Using LDA in VASP, we look for the biaxial strain in the (010) plane at which HfWO5 (Pmn2_1) reaches a band gap of 0.612 eV, allowing 0.009 eV either way. Runs can only be done at the following settings: -1, -0.5, 0, +0.5 and +1 %.

Starting at +1 %, we get 0.545 eV. The first run already used the setting at one end of the range, and the result came out too low. That leaves only the settings on one side, so the next run uses +0.5 %, which gives 0.613 eV.

This is close enough to the target of 0.612 eV, which ends the search after two runs. An interpolation between the runs puts exactly 0.612 eV at roughly +0.507 %.